# The strain along [010] under uniaxial stress required for a set band gap in Y3TaO7 (C222_1)

Exercise: at which strain along [010] under uniaxial stress does the band gap of Y3TaO7 (C222_1) reach 3.44 eV, within 0.01 eV? We answer this with PBEsol calculations in VASP 6.6.1. Consider only -2, -1, 0, +1 and +2 %, since runs at any other setting are not possible here.

We begin at 0 % and obtain 3.49 eV. The first value lies above the target. A second run at -2 % is needed to find the direction, and it yields 3.54 eV.

The line through the two most recent results meets the target at roughly +2.0 %. Rounded to an available setting, this is +2 %, giving 3.44 eV. The tolerance is satisfied, and the search is complete.